Setting the mean nearest-neighbour distance of CsBiF4 (R-3m) by adjusting the pressure

The aim is to find the pressure at which the mean nearest-neighbour distance of CsBiF4 (R-3m) equals 2.375 Å to within 0.003 Å. I use r2SCAN calculations carried out with VASP 6.6.1. For this question I was limited to 0, 1.5, 3 and 6 GPa.

A first calculation at 0 GPa results in 2.429 Å. At this point my result was too high. It is known that pressure usually brings the atoms closer together, so the next setting I chose was 1.5 GPa, and it yielded 2.413 Å. A straight line through the last two runs reaches the target at about 5.1 GPa. The nearest available setting is 6 GPa, which gives 2.377 Å. The result agrees with 2.375 Å within the tolerance, which concluded the search. In total I made three runs.